To find a crystal with a defect formation energy of 3.00 eV, within 0.10 eV, candidates from a set of 8 point defects in crystals that contain arsenic are calculated one by one. The calculations use PBE in GPAW 26.7.0.

The table below lists the maximum shift of a host atom of each candidate, taken from earlier calculations.

| candidate | crystal structure | defect | max. shift of a host atom (Å) |
|---|---|---|---|
| Al3In3As5P | P3m1 | In vacancy (site 1 of 3), cell of 35 atoms | 0.183 |
| Al2AsP | P-4m2 | As vacancy, cell of 31 atoms | 0.370 |
| Al4As3P | Amm2 | Cu interstitial, cell of 33 atoms | 0.084 |
| AlGa3Bi2As2 | P3m1 | Al-on-Ga antisite (site 2 of 3), cell of 32 atoms | 0.024 |
| AlGeAsSe | P4/mmm | As-on-Se antisite, cell of 32 atoms | 0.073 |
| AlGa4As5 | Cm | Ga vacancy (site 4 of 4), cell of 29 atoms | 0.258 |
| Ga2InAs3 | P3m1 | Ga vacancy (site 1 of 2), cell of 23 atoms | 0.282 |
| GaIn3As4 | P-43m | Ga vacancy, cell of 31 atoms | 0.258 |

The choice of candidates is guided by earlier results for point defects in crystals that contain arsenic. In these, a larger maximum shift of a host atom has mostly come with a higher defect formation energy. The first candidate is the As vacancy in Al2AsP, and its defect formation energy comes out as 3.77 eV. Too high, so the next choice is the Ga vacancy in Ga2InAs3, whose maximum shift of a host atom is smaller (0.282 Å). The result is 3.06 eV. With this result the search is complete. It took two runs in total.